### Choice of the biaxial strain in the (0001) plane for a prescribed maximum zone-centre phonon frequency without LO shift of Si3Ge (R3m)

Calculations with Tersoff (LAMMPS 22 Jul 2025) are used to find the biaxial strain in the (0001) plane that brings the maximum zone-centre phonon frequency without LO shift of Si3Ge (R3m) to 553.3 cm⁻¹, within 3.0 cm⁻¹. Calculations are available only at the following settings: -3, -1.5, 0, +1.5 and +3 %.

The first setting, 0 %, yields 517.7 cm⁻¹. This is below the target. A second run at +3 % establishes the direction and gives 495.6 cm⁻¹. The result moved further from the target, so the setting is reversed to -3 %, yielding 553.4 cm⁻¹. This meets the target of 553.3 cm⁻¹ within tolerance, and the search stops.

The complete run sequence, in order of execution, is given below.

```
strain (%)  max. phonon at Γ, no LO shift (cm⁻¹)
0                                          517.7
3                                          495.6
-3                                         553.4
```